**The band gap of crystals that contain indium and a search for a target value**

Which of 9 crystals that contain indium has a band gap of 0.488 eV, within 0.080 eV? We calculate the band gap with revPBE in GPAW, one candidate at a time. The structures used here come from an earlier relaxation with PBEsol.

The mean atomic mass is already known for every candidate. Here it is:

```
candidate           mean atomic mass (u)
YAl2InO6 (R32)                      35.4
MgGa3InCdO8 (R3m)                   42.0
LaGa4In2 (Cmm2)                     92.5
In3BN4 (Pm)                         51.4
YScInN3 (P-3m1)                     48.5
Cr4InAuSe8 (F-43m)                  82.3
In6AgHg (P-6m2)                    124.7
In3SbP2 (P3m1)                      88.0
GaInN2 (R-3m)                       53.1
```

Earlier results give us a rule of thumb for crystals that contain indium. When the mean atomic mass is higher, the band gap is mostly smaller. This guides which candidate we try.

First candidate: YScInN3. Its band gap is 1.210 eV.

We are above the target. So we look for a higher mean atomic mass. Cr4InAuSe8, at 82.3 u, gives 0.000 eV.

We are below the target. So we look for a lower mean atomic mass. GaInN2, at 53.1 u, gives 0.687 eV.

After three runs, the search stops here without a match. The results so far, read together with the rule that guided the search, put the wanted mean atomic mass between 53.1 u and 82.3 u. None of the untried candidates falls in that range. The closest result was for GaInN2, at 0.687 eV.